## Selecting from films with (110) faces by ionisation energy

Among 15 films with (110) faces, one with an ionisation energy within 0.20 eV of 4.11 eV is sought. Calculations with PBE in CP2K 2026.2 are run for one candidate at a time. The geometries come from an earlier relaxation with PBEsol.

The table below lists the band gap of each candidate, taken from earlier calculations.

| candidate | crystal structure | film | band gap (eV) |
|---|---|---|---|
| CaV2O6(110) | C2/m | 6.8 Å | 2.9 |
| YSc4InN6(110) | – | 9 Å, In at the surface | 0.5 |
| SrCaPBr(110) | – | 9 Å, Ca at the surface | 0.9 |
| In2Si2O7(110) | C2/m | 5.2 Å | 2.2 |
| KInS2(110) | I-42d | 10.1 Å | 2.2 |
| TaBO4(110) | I4_1/amd | 6.6 Å | 3.4 |
| HfNiSi(110) | half-Heusler | 4.0 Å | 0.2 |
| InCuSe2(110) | I-42d | 8.2 Å | 0.7 |
| Mg4ZnO5(110) | I4/m | 9.4 Å | 2.4 |
| ZnS(110) | zinc blende | 5.7 Å | 2.4 |
| GaP(110) | zinc blende | 15.4 Å | 1.1 |
| ScAlN2(110) | P4/mmm | 10.7 Å | 1.3 |
| Pb2TeSe(110) | Pmc2_1 | 12.7 Å | 0.7 |
| GeSnO4(110) | I4_1md | 4.6 Å | 2.0 |
| GaAlP2(110) | I-42d | 5.8 Å | 0.5 |

The choice of candidates follows a pattern seen in earlier results for films with (110) faces: a larger band gap mostly comes with a higher ionisation energy.

First in line is GaP(110), with an ionisation energy of 5.34 eV. The result exceeds the target. Moving to a smaller band gap, the next candidate is HfNiSi(110) (0.2 eV), which gives 3.94 eV. Here the search is complete. This is the crystal that matches 4.11 eV.